The question is at which share of Li replaced by Na the volume per atom of Li2O (antifluorite) reaches 13.9 Å³, within 0.1 Å³, and PET-OMAD-S calculations in UPET are used to find it. Keep in mind that the available settings are limited to 0, 25, 50, 87.5 and 100 %.

Starting at 50 %, the calculation yields 11.5 Å³.

That is lower than wanted. To find out in which direction to move, a second run was done at 25 %, with the result 9.9 Å³.

A linear estimate from the last two results points to roughly 88 %. Running at 87.5 %, the nearest setting to that, gives 13.5 Å³.

Following a linear estimate based on the last two runs, the target lies near 94 %. The nearest available choice, 100 %, gives 14.2 Å³.

The search ends without a match. Between 87.5 % and 100 %, two adjacent settings, the result passes through 13.9 Å³, but neither falls within the tolerance. The nearer of the two is 100 %, giving 14.2 Å³, and a linear estimate places the target near 95 %.